The question was which of 12 crystals of two elements reaches a Debye temperature of 184 K within 20 K, and we answered it by calculating one candidate at a time with r2SCAN in VASP. The mean atomic mass, already known for every candidate, is listed below.

```
candidate     structure  mean atomic mass (u)
ScN            P6_3/mmc                  29.5
Nb2O5              Pmmn                  38.0
CdTe             P3_121                 120.0
PdAs2              Pa-3                  85.4
ScP           rock salt                  38.0
HgTe        zinc blende                 164.1
AlN            P6_3/mmc                  20.5
InI           CsCl type                 120.9
Cu3Au        Cu3Au type                  96.9
MgS           rock salt                  28.2
Al2Cu      antifluorite                  39.2
HfN         zinc blende                  96.2
```

Earlier results for crystals of two elements show that those with a higher mean atomic mass mostly have a lower Debye temperature, which guides the choice among these candidates. A first calculation for AlN yields a Debye temperature of 969 K. The result exceeds the target, so the next choice was HgTe, with its higher mean atomic mass of 164.1 u. It gives 137 K. This is too low, so we turned to a crystal with a lower mean atomic mass: InI, whose mean atomic mass is 120.9 u, gives 114 K. Against the rule of thumb, InI took the value further from the target, which shows that the mean atomic mass alone does not decide the outcome. The search went on. Since the result is too low, we chose Cu3Au, whose mean atomic mass is lower at 96.9 u, and obtained 300 K. Joining the last two results by a straight line suggests a mean atomic mass of roughly 111.9 u. The closest remaining candidate is CdTe, at 120.0 u, which yields 179 K. That is close enough to the target, 184 K, and the search ends with this crystal after five runs.